Among 9 crystals of three elements, one with a transverse speed of sound of 2.98 km/s (tolerance 0.05 km/s) is wanted. Candidates are calculated singly with SevenNet-0 in SevenNet. The candidates and their known mean atomic masses are listed here.

```json
[
  {"candidate": "In2CS (R3m)", "mean atomic mass (u)": 68.4},
  {"candidate": "Li2SnF6 (P-31m)", "mean atomic mass (u)": 27.4},
  {"candidate": "ZrVSi4 (P2/c)", "mean atomic mass (u)": 42.4},
  {"candidate": "Zn4Se3S (P-43m)", "mean atomic mass (u)": 66.3},
  {"candidate": "ScAlO3 (R3c)", "mean atomic mass (u)": 24.0},
  {"candidate": "NbVSi4 (C2/m)", "mean atomic mass (u)": 42.7},
  {"candidate": "Zr2AlC (P6_3/mmc)", "mean atomic mass (u)": 55.4},
  {"candidate": "Pb4Te3Se (Pmmm)", "mean atomic mass (u)": 161.3},
  {"candidate": "Mg5CuO6 (Cm)", "mean atomic mass (u)": 23.4}
]
```

Among crystals of three elements, a higher mean atomic mass has mostly gone with a lower transverse speed of sound in earlier results. The search uses this to pick candidates.

The first candidate is Zn4Se3S, with a transverse speed of sound of 2.22 km/s. That is too low, so a crystal with a lower mean atomic mass comes next: ScAlO3, with a mean atomic mass of 24.0 u. It gives 4.89 km/s. A straight line through the two latest results suggests a mean atomic mass of about 54.3 u. The next run is for Zr2AlC, at 55.4 u, and gives 2.95 km/s. With this result, the sought crystal is found and the search is complete.